For NaBiS2 (R-3m), the question is which biaxial strain in the (0001) plane gives a density of 5.28 g/cm³, within 0.01 g/cm³. Calculations with LDA, run in SIESTA 5.4.2, are used to answer it. The data set covers the settings 0, +0.75, +1.5 and +2.25 % and no others.

We begin at +0.75 %, where the calculation gives 5.31 g/cm³. The value so far is too high. Since stretching a crystal usually lowers its density, the next setting to try is +1.5 %, which gives 5.27 g/cm³. This is within the tolerance, so the search ends here. For reference, interpolating between the runs gives about +1.312 % as the setting for exactly 5.28 g/cm³.